# NaCoO2 (R-3m): pressure needed for a given lattice parameter c

For NaCoO2 (R-3m), the question is which pressure gives a lattice parameter c of 15.597 Å within 0.050 Å. Each run is a MACE-MPA-0 calculation in MACE. Calculations are available only at 0, 5, 10, 15 and 20 GPa.

A first calculation at 15 GPa yields 15.085 Å. The last result is too low. As pressure usually shortens the lattice parameters, the next candidate is 10 GPa, whose run gives 15.295 Å. A straight line through the last two runs reaches the target at about 2.8 GPa. The nearest available setting, 5 GPa, gives 15.576 Å. The result meets the target of 15.597 Å within the tolerance. The search is complete.